Among 9 crystals that contain bismuth, one with an elastic constant C12 of 46.2 GPa, within 5.0 GPa, is sought. Candidates are calculated one at a time with r2SCAN in the unnamed code. For each candidate, the formation energy from earlier calculations is as follows.

| candidate | structure | formation energy (eV/atom) |
|---|---|---|
| BaSrBiCl | P4/mmm | -1.7570 |
| LiMgBi | P4/nmm | -0.4506 |
| Sr2SnBiP2 | P4mm | -0.8246 |
| GaIn2BiO6 | R3 | -1.6672 |
| K2TaBiO6 | Fm-3m | -2.0747 |
| NaMgBi | P4/nmm | -0.5295 |
| ScAlBi2O6 | P-6m2 | -2.2505 |
| Al3BiO6 | R3 | -2.6442 |
| AlGaBi2 | P3m1 | 0.0025 |

Earlier results for crystals that contain bismuth show that a higher formation energy mostly goes with a lower elastic constant C12. This guides the choice among the candidates.

Starting with ScAlBi2O6 gives 142.7 GPa.

This is too high, so a crystal with a higher formation energy comes next: NaMgBi, with -0.5295 eV/atom. It gives 4.8 GPa.

A straight line through the last two results puts the target at a formation energy of about -1.0462 eV/atom. Of those left, Sr2SnBiP2 comes nearest (-0.8246 eV/atom) and gives 43.1 GPa.

The value falls inside the tolerance, so the search stops with this crystal.